Which biaxial strain in the (0001) plane brings the density of NbWSe2S2 (P3m1) to 7.10 g/cm³, within 0.01 g/cm³? PBE+D3(BJ) calculations in GPAW give the answer. We can run at 0, +0.8, +1.6 and +2.4 % only.

A first run at 0 % yields 7.19 g/cm³. Stretching a crystal usually lowers its density. With the current value too high, the next setting is +1.6 %, which yields 7.00 g/cm³. The linear estimate from the last two runs is about +0.76 %, so the next run is at +0.8 %, the nearest setting: 7.10 g/cm³. The result is within tolerance, which ends the search after three runs.

The table lists every run from this page in the order it was made.

| strain (%) | density (g/cm³) |
|---|---|
| 0 | 7.19 |
| 1.6 | 7.00 |
| 0.8 | 7.10 |